A series of PET-OMAD-S calculations with UPET was used to identify the share of Os replaced by Ru at which the lattice parameter a of Al2Os (I4/mmm) comes to 3.116 Å, within 0.002 Å. Calculations are available only at the following settings: 0, 25, 50, 75 and 100 %.

An initial calculation at 50 % yields 3.138 Å. This is too high, and since the direction of change is not yet known, a second run was made at 0 %. It gives 3.159 Å. The previous change moved the value away from the target. A run on the opposite side, at 75 %, yields 3.128 Å. Since the last step was in the correct direction but insufficient, we continued to 100 %, which gives 3.117 Å. This lies within the tolerance of the target value, and the search therefore stops here.

All of the calculations discussed in this section are listed below in the order of execution.

| share replaced (%) | a (Å) |
|---|---|
| 50 | 3.138 |
| 0 | 3.159 |
| 75 | 3.128 |
| 100 | 3.117 |